At which strain along [1-100] under uniaxial stress does the volume per atom of GaInSeS (P-6m2) come to 24.952 Å³, within 0.030 Å³? We settle this by calculations with PBE+D3(BJ) in VASP 6.6.1. Calculations are available only at the following settings: -3, -2, -1 and 0 %.

At 0 %, the first run gives 25.258 Å³.
With the result too high, we can rely on a simple physical fact: stretching a crystal usually gives it more volume. The setting that this suggests next is -2 %, and it gives 25.015 Å³.
We are closer but not there yet, so the next run goes further, to -3 %. It yields 24.888 Å³.
Neither -3 % nor -2 % gives a result within the tolerance, although the target of 24.952 Å³ lies between their results. Since they are neighbouring settings, there is nothing left to try. We report -2 % as the closest, with 25.015 Å³, and note that a straight line between the two results reaches the target near -2.5 %.